The aim here is to identify, among 13 crystals of space group R3, a crystal whose formation energy equals -0.860 eV/atom within 0.060 eV/atom. Candidates are calculated one after another with rev-vdW-DF2 in VASP. Earlier calculations provide the volume per atom for every candidate, as given in the following table.

| candidate | volume per atom (Å³) |
|---|---|
| MgSi2GeO6 | 11.7 |
| TiMnI6 | 34.8 |
| NiSnCl6 | 23.7 |
| Ge3SnO6 | 14.7 |
| NiSnBr6 | 28.3 |
| MoSiSnO6 | 11.4 |
| CrRuBr3Cl3 | 23.8 |
| NiSnI6 | 35.3 |
| CrFeBr6 | 26.7 |
| MnPbCl6 | 25.5 |
| MnCrCl6 | 22.0 |
| LiAgReI6 | 32.5 |
| CrNiCl6 | 21.1 |

For crystals of space group R3, earlier results suggest that a larger volume per atom usually accompanies a higher formation energy, and the candidates are chosen with this in mind.

The search begins with CrNiCl6, whose formation energy is calculated to be -0.956 eV/atom.

Since the value falls short of the target, the next candidate should have a larger volume per atom. The choice falls on MnCrCl6 (22.0 Å³), which gives -1.170 eV/atom.

Against the expected tendency, MnCrCl6 lies further from the target than before. The volume per atom evidently does not determine the outcome on its own, and the search proceeds. To raise the result, the search moves to a larger volume per atom, selecting CrFeBr6 (26.7 Å³). The value obtained is -0.835 eV/atom.

This crystal is therefore the one sought, and the search ends.